Target: a formation energy of -2.74 eV/atom, within 0.10 eV/atom. Candidates: 14 crystals with the cubic perovskite structure. Method: r2SCAN in GPAW 26.7.0, one candidate per run.

For each candidate, the volume per atom from earlier calculations is as follows:

| candidate | volume per atom (Å³) |
|---|---|
| SrGeSe3 | 25.91 |
| KPbBr3 | 41.39 |
| CsCdF3 | 17.94 |
| HfGeO3 | 13.60 |
| CsSrH3 | 23.00 |
| LaAuO3 | 14.29 |
| KPdF3 | 15.45 |
| KBaF3 | 20.09 |
| YTiO3 | 11.55 |
| SrSnO3 | 13.33 |
| RbGeI3 | 41.71 |
| BaAgF3 | 18.47 |
| KHgBr3 | 34.49 |
| YAlO3 | 10.03 |

Earlier results for crystals with the cubic perovskite structure show that a larger volume per atom mostly goes with a higher formation energy. This guides the choice.

1. Candidate one is YTiO3, at -3.24 eV/atom.
2. The value falls short of the target, which points to a larger volume per atom. CsCdF3, with 17.94 Å³, gives -2.72 eV/atom.

That matches the target of -2.74 eV/atom, so this is the crystal sought. The search ends after two runs.